**Formation energy among crystals of space group Cc**

Using rev-vdW-DF2 in VASP, the formation energy of 13 crystals of space group Cc is calculated one candidate at a time until one lies within 0.0600 eV/atom of -1.5885 eV/atom. Earlier calculations give the volume per atom for every candidate, as shown in the following table.

| candidate | volume per atom (Å³) |
|---|---|
| GeSnS2 | 22.88 |
| WMoSe4 | 20.56 |
| Ge2SeS | 22.36 |
| SnPHO3 | 14.14 |
| Ge3SnSe4 | 24.51 |
| PdBrCl | 25.13 |
| ReMoS4 | 17.65 |
| Ge4Se3S | 22.78 |
| WMoS4 | 17.88 |
| Hg4Se3S | 26.58 |
| NiBrCl | 23.47 |
| WMoTe4 | 25.58 |
| MoBr2O2 | 22.52 |

The choice is guided by earlier results for crystals of space group Cc, in which a larger volume per atom mostly coincides with a higher formation energy. A first calculation for NiBrCl gives -0.5625 eV/atom. This is too high, so a crystal with a smaller volume per atom is next: SnPHO3, with a volume per atom of 14.14 Å³. It gives -1.6304 eV/atom. The crystal matches the target value -1.5885 eV/atom within the tolerance, which ends the search.